Which number of layers gives GaSe (P6_3/mmc) the right band gap

So, for GaSe (P6_3/mmc): which number of layers brings its band gap to 1.156 eV, to within 0.050 eV? We'll work it out with PBE+D3(BJ), using VASP 6.6.1. The runs are limited to 1, 2, 3 and 4 layers, with nothing in between.

The first run, at 1 layer, gives 2.030 eV. Too high on the first try, and that was at the end of the range, so there is nothing further in that direction. We go to 3 layers, which comes out at 1.258 eV.

Good direction, so we keep going to 4 layers, which gives 1.129 eV. So we're within the tolerance, and that ends the search.

Here is the whole sequence of runs, first to last.

| layers | band gap (eV) |
|---|---|
| 1 | 2.030 |
| 3 | 1.258 |
| 4 | 1.129 |